The task is to find the biaxial strain in the (0001) plane at which the minimum direct gap of MgZn2S3 (P3m1) reaches 1.979 eV, within 0.020 eV. LDA calculations in VASP provide the answer. The available runs cover 0, +1, +2 and +3 % and no settings in between.

At 0 %, the first run yields 2.295 eV.

The search opens at the extreme end of the range, and the result there is too high. That leaves settings on one side only. We run +2 % next and obtain 2.097 eV.

A linear estimate from the last two results points to roughly +3.2 %, so the next run goes to +3 %, the closest available setting, and returns 1.969 eV.

This lies within the tolerance around the target of 1.979 eV, so the search stops after three runs.